**Which crystal to pick among crystals of space group I-42m for a target mean nearest-neighbour distance**

We looked for a crystal among 10 crystals of space group I-42m whose mean nearest-neighbour distance is 2.1653 Å, within 0.0300 Å, calculating one candidate at a time using MACE-MPA-0 in MACE.

The mean atomic mass of every candidate is already known and is listed below.

| candidate | mean atomic mass (u) |
|---|---|
| SrHfAl2O6 | 42 |
| SrMgTi2O6 | 30 |
| SrTi2SnO6 | 40 |
| NiSi3P4 | 33 |
| Mg2ZnHgTe4 | 103 |
| V2CrO6 | 28 |
| Cu3BiTe4 | 114 |
| Zr3GeO8 | 40 |
| Al4AsP3 | 34 |
| NaMn2InTe4 | 95 |

Earlier results for crystals of space group I-42m show that those with a higher mean atomic mass mostly have a larger mean nearest-neighbour distance. This guides the choice of the next candidate.

1. The search begins with NaMn2InTe4, which gives 2.8128 Å.
2. Above the target, so the search turns to a lower mean atomic mass. For NiSi3P4, with a mean atomic mass of 33 u, the result is 2.1973 Å.
3. Drawing a straight line through the two most recent results gives a mean atomic mass of roughly 30 u. Among those left, SrMgTi2O6 (30 u) is nearest, and its result is 2.0538 Å.

The search ends without a crystal to report. Its rule and the results so far say the mean atomic mass should lie between 30 u and 33 u, yet every candidate left untried falls outside that range. The nearest result was 2.1973 Å, for NiSi3P4. The target had been 2.1653 Å, and three runs were made in total.